**Matching a desired band gap across crystals of space group I-4 that contain phosphorus**

The aim is to identify one of 12 crystals of space group I-4 that contain phosphorus with a band gap of 1.32 eV, accurate to 0.10 eV, and HSE06 calculations in VASP are carried out candidate by candidate.

The table below gives the mean atomic mass of each candidate, which is known beforehand.

| candidate | mean atomic mass (u) |
|---|---|
| Be2SiGeP4 | 30.3 |
| Zn2GaPN4 | 35.9 |
| Mg2SiPbP4 | 51.0 |
| Cd2SnPbP4 | 84.3 |
| MgBeGe2P4 | 37.8 |
| Zn2GeSnP4 | 55.7 |
| Be2GeSnP4 | 41.7 |
| ZnBeGeSnP4 | 48.7 |
| Zn2AlPN4 | 30.6 |
| Zn2GePbP4 | 66.8 |
| Zn2InPN4 | 41.6 |
| InB4Sb4P | 67.6 |

For crystals of space group I-4 that contain phosphorus, earlier results show that the mean atomic mass and the band gap mostly move in opposite directions, with a higher mean atomic mass usually coinciding with a smaller band gap, and the search made use of this.

1. ZnBeGeSnP4 is taken as the first candidate and yields 1.73 eV.
2. Because the last value is too high, Zn2GeSnP4 is chosen next for its higher mean atomic mass of 55.7 u, yielding 1.95 eV.
3. The value for Zn2GeSnP4 departs from the target rather than approaching it, a reminder that the mean atomic mass is not the only factor involved. Because the last value is too high, InB4Sb4P is chosen next for its higher mean atomic mass of 67.6 u, yielding 1.27 eV.

The crystal thus satisfies the requirement, and the search concluded after three runs.